Goal: the biaxial strain in the (0001) plane that brings the minimum optical phonon frequency of Al2O3 (R-3c) to 263 cm⁻¹, within 1 cm⁻¹. Each run is a calculation with rigid-ion Morse in LAMMPS. For reference, the settings that can be run are -0.75, 0, +0.75 and +1.5 %. Values in between cannot be computed directly.

I start at 0 %, which gives 257 cm⁻¹. That is lower than wanted. A second run at +0.75 %, to find the direction, gives 252 cm⁻¹. Linearly, the last two runs point to about −0.90 %. The run at −0.75 %, as close as the settings allow, gives 263 cm⁻¹. The result is within the tolerance, so no further runs are needed. The search took three runs in total.